The goal is a minimum direct gap of 1.648 eV, with a tolerance of 0.200 eV, among 14 crystals of two elements. We work through them one by one with revPBE+D3(BJ) calculations in Quantum ESPRESSO. We took the structures as relaxed with PBE and then ran the calculations on them.

What we already know for every candidate is the mean atomic mass, listed here.

| candidate | structure | mean atomic mass (u) |
|---|---|---|
| BaTe | rock salt | 132 |
| CdF2 | fluorite | 50 |
| SiO2 | I-42d | 20 |
| SiC | wurtzite | 20 |
| Al2O3 | R-3c | 20 |
| Ga2O3 | R-3c | 37 |
| Si3N4 | I-43d | 20 |
| In2O3 | R-3c | 56 |
| SiO2 | C2/c | 20 |
| AlAs | wurtzite | 51 |
| Cs2Se | P6_3/mmc | 115 |
| SiC | P6_3mc | 20 |
| ZnSe | wurtzite | 72 |
| AlP | wurtzite | 29 |

The choice is guided by earlier results for crystals of two elements, in which a higher mean atomic mass mostly came with a smaller minimum direct gap.

So we try Ga2O3 first, and the minimum direct gap is 2.718 eV. The value is above the target, so we move to In2O3, with its higher mean atomic mass of 56 u. It gives 1.149 eV. The linear estimate says a mean atomic mass of about 50 u. The best match left is CdF2, with 50 u, and it comes out at 3.587 eV. The result is above the target, so we pick a crystal with a higher mean atomic mass, namely AlAs at 51 u, and get 1.699 eV. That meets the target of 1.648 eV within the tolerance, so this crystal is the answer. The search took four runs.